Using MEAM in LAMMPS, we calculate the Debye temperature of 8 crystals that contain nickel one at a time until one reaches 417 K, within 2 K. For each candidate, the table below lists the volume per atom obtained in earlier calculations.

\begin{tabular}{lrr}
\hline
candidate & structure & volume per atom (Å³) \\
\hline
FeCo2Ni2 & I4/mmm & 11.2 \\
Mn2CoNi5 & Pmmm & 11.3 \\
Ni4Pd & C2/m & 11.8 \\
Mn2CoNi & Pmmm & 11.5 \\
MnFeCoNi5 & Pmm2 & 11.3 \\
CrFe2Co2Ni7 & P-4m2 & 11.2 \\
Fe2CoNi2 & P4/m & 11.4 \\
Fe4Co3Ni & Cmmm & 11.6 \\
\hline
\end{tabular}

Among crystals that contain nickel, a larger volume per atom has mostly gone together with a lower Debye temperature in earlier results, and the search makes use of this. The first candidate is MnFeCoNi5, and its Debye temperature comes out as 458 K. Since the value is too high, we move to a crystal with a larger volume per atom, namely Fe4Co3Ni at 11.6 Å³. Its result is 429 K. As the value is too high, the next candidate should have a larger volume per atom. For Ni4Pd, with 11.8 Å³, the calculation gives 414 K. After three runs, the search closes without finding the crystal it was looking for. Judging from the results and the guiding rule, that crystal should have a volume per atom somewhere between 11.6 Å³ and 11.8 Å³, yet no remaining candidate lies in this interval. The nearest value obtained was 414 K, for Ni4Pd.